Which of 10 crystals that contain tin had a Debye temperature of 331.6 K, within 9.0 K? The Debye temperature was calculated for one candidate at a time with PET-MAD-S 1.6 in UPET 0.3.1. For each candidate, the mean nearest-neighbour distance was known from previous calculations. These values are collected in the following table.

| candidate | structure | mean nearest-neighbour distance (Å) |
|---|---|---|
| NbV5Sn2 | P-4m2 | 2.54 |
| CaCuAuSn2 | P2/c | 2.75 |
| Cd2SnPbP4 | I-4 | 2.55 |
| HfSnC2 | P-4m2 | 2.18 |
| CdSn3S4 | R-3m | 2.85 |
| CaSnTe2 | P4/mmm | 3.19 |
| ZrSi3GeSnN8 | R3m | 1.91 |
| Tl2SnAs2S6 | P-3 | 2.46 |
| CuAgHgSnSe4 | I-4 | 2.49 |
| Si7Ge2Sn3C2 | Cm | 2.18 |

The choice of candidates drew on a pattern seen earlier in crystals that contain tin: where the mean nearest-neighbour distance was larger, the Debye temperature was mostly lower.

The search began with Cd2SnPbP4, which gave 242.5 K. The result fell short, so a crystal with a smaller mean nearest-neighbour distance came next. Tl2SnAs2S6, at 2.46 Å, gave 191.0 K. Tl2SnAs2S6 went against the rule of thumb and moved the result away from the target. Other factors besides the mean nearest-neighbour distance were at work, and the search continued. With the result too low, the next pick was HfSnC2, whose mean nearest-neighbour distance was smaller at 2.18 Å. It gave 338.8 K. This was the crystal in question, since its value lay within the tolerance of the target.